The aim is the pressure that brings the volume per atom of ScTaGe2O6 (Fm-3m) to 13.033 Å³ within 0.050 Å³. The calculations use PBE in Quantum ESPRESSO. Calculations are available only at 0, 4, 8, 12 and 16 GPa.

We begin at 16 GPa, which gives 11.986 Å³. The value so far is too low. Since pressure lowers the volume per atom, the next run used 12 GPa, which gave 12.206 Å³. The linear estimate from the last two runs places the target near -3.0 GPa. We run at 0 GPa, the closest available setting, and obtain 13.021 Å³. The target of 13.033 Å³ is thus met within the tolerance, and the search stops here.